Here the pressure is varied until the calculated lattice parameter b of NbW2MoSe8 (Imm2) lies within 0.0500 Å of 24.2986 Å. All runs use PBE+D3(BJ) in VASP. No runs can be made between the listed settings, which are 0, 1.5, 3 and 4.5 GPa.

The search begins at 0 GPa, where the calculation gives 25.2383 Å.

The latest result is too high. The next setting is taken from the side indicated by the fact that pressure usually shortens the lattice parameters, so the search proceeds to 3 GPa, where the value is 24.5239 Å.

From the last two points, a linear estimate places the target at roughly 3.9 GPa. The run at 4.5 GPa, the closest setting on offer, returns 24.2840 Å.

This meets the target within the allowed tolerance, and the search ends with three runs in total.

All of these runs are collected in the following table, in the sequence in which they were carried out.

| pressure (GPa) | b (Å) |
|---|---|
| 0 | 25.2383 |
| 3 | 24.5239 |
| 4.5 | 24.2840 |